The uniaxial stress of ZrTiGe2O6 (R3m) depends on the strain along [0001] under uniaxial stress. Runs with SevenNet-0 in SevenNet are used to find where it comes to -2.2 GPa, within 0.2 GPa. Runs can only be done at -2.4, -1.2, +1.2 and +2.4 %. Nothing in between is available.

The first run, at -1.2 %, gives -1.1 GPa. The value so far is too high. Since more stretching needs more tensile stress, the next run moves to -2.4 %, which gives -2.3 GPa. This meets the tolerance, which ends the search after two runs.